Searching crystals of four elements for a target Young's modulus

The question here is which of the 9 crystals of four elements comes to a Young's modulus of 161 GPa, to within 5 GPa. Calculations are done one candidate at a time, with MACE-MPA-0+D3(BJ) in MACE. The table below lists the mean nearest-neighbour distance of each candidate, taken from earlier calculations.

| candidate | structure | mean nearest-neighbour distance (Å) |
|---|---|---|
| YGaPbO4 | I4mm | 2.0818 |
| YSc2InO6 | R3 | 2.1197 |
| LaIn2PO6 | P-3m1 | 2.1735 |
| ScBiSb2Te6 | Pm | 2.9545 |
| Hf2TiSe3S3 | P3m1 | 2.5369 |
| Al2In2As3P | Pmm2 | 2.4640 |
| La4C4S3O | Cm | 2.1568 |
| Y6TaNbO14 | C2/m | 2.1040 |
| SiGeSn2O8 | I-4 | 1.7910 |

Earlier results for crystals of four elements show that those with a larger mean nearest-neighbour distance mostly have a lower Young's modulus, and this guided the choice of candidates.

A first calculation for LaIn2PO6 returns 105 GPa.

With the result too low, the next choice is YGaPbO4, which has a smaller mean nearest-neighbour distance (2.0818 Å). The calculation gives 165 GPa.

This crystal meets the target within the tolerance, and the search finished after two runs.